The aim is to locate the share of Sb replaced by Ge for which Al3InSb4 (P-43m) has a maximum gap near the Fermi level of 0.80 eV, accurate to 0.01 eV, and VASP calculations at the PBEsol level serve this purpose. Only the settings 0, 6.25, 12.5 and 25 % are accessible to the calculations, which restricts the comparison to these points.

A calculation at 12.5 % provides the starting value of 0.76 eV. The first value undershoots, and to learn which way to proceed a run at 25 % is added, which gives 0.67 eV.

The last two results, joined by a straight line, point to a setting of about 6.9 %. The nearest one, 6.25 %, gives 0.80 eV. Since this meets the target of 0.80 eV within the tolerance, the search ended here, having required three runs in all.